Which of 11 crystals of space group Cmmm has a formation energy of -2.47 eV/atom, within 0.10 eV/atom? The formation energy is calculated with HSE06 in the unnamed code, one candidate at a time. The mean atomic mass of every candidate is known beforehand:

```
candidate    mean atomic mass (u)
SrCu2O3                      43.8
Ta2O5                        63.1
Zr3VC4                       46.6
AlGaCu10Hg4                  95.9
Ta2Se5                      108.1
Zr4C3O                       52.1
TaNbMo4                     109.6
LaWO4                        64.5
Nb2CuRu                      87.6
Ta2S5                        74.6
AlMoO4                       31.2
```

Previous results for crystals of space group Cmmm suggest a link: a higher mean atomic mass mostly comes with a higher formation energy. The choice of candidates follows this. The first calculation, for Ta2O5, gives -2.94 eV/atom. The value lies below the target, so the next candidate needs a higher mean atomic mass. Ta2S5, with 74.6 u, gives -0.68 eV/atom. The last two results, on a straight line, point to a mean atomic mass of about 65.5 u. Among those left, LaWO4 is closest with 64.5 u. Its result is -2.48 eV/atom. That matches the target of -2.47 eV/atom, so this is the crystal sought. The search stops here.